At which pressure does the lattice parameter a of Sr3Nb2S7 (C2/m) reach 6.701 Å, within 0.002 Å? Calculations with PBEsol in the unnamed code are used to answer this question. Within this study, a crystal can be computed at 0, 0.5, 1, 1.5 and 2 GPa only.

An initial run is made at 0 GPa, and it gives 6.739 Å.

It is well established that pressure usually shortens the lattice parameters. As the current result was too high, the setting 1 GPa was the sensible next choice, and it returned 6.713 Å.

The two latest results, joined by a straight line, suggest about 1.46 GPa. At 1.5 GPa, the closest available value, the calculation gives 6.701 Å.

This meets the target within the tolerance, and three runs were needed in all.